# Strain along [100] under uniaxial stress as a control on the mean nearest-neighbour distance of Si5C3 (Pm)

Which strain along [100] under uniaxial stress gives Si5C3 (Pm) a mean nearest-neighbour distance of 1.825 Å, within 0.001 Å? We answer this with MEAM calculations in LAMMPS. Here the calculation accepts only a few settings, namely -1, 0, +1 and +2 %.

We start with 0 % and obtain 1.822 Å. The value so far is too low. Since stretching a crystal usually moves its atoms apart, we move to +2 %, which gives 1.828 Å. A linear estimate from the last two runs points to about +1.0 %. We run at +1 %, the closest setting we have, and get 1.825 Å. With this value inside the tolerance, the search is complete after three runs.